## Finding the biaxial strain in the (001) plane that gives HfC (rock salt) a target mean nearest-neighbour distance

We look for the biaxial strain in the (001) plane at which HfC (rock salt) has a mean nearest-neighbour distance of 2.3222 Å, within 0.0030 Å, and run PET-OMat-S calculations in UPET to find it. For this question, the data set offers runs at -3, -2, -1 and 0 % and nowhere else.

At -1 %, the first calculation yields 2.2990 Å.

The value so far is too low. Since stretching a crystal usually moves its atoms apart, the search moves to 0 %, which gives 2.3222 Å. This value falls within the tolerance of the target, so the search ends here after two runs.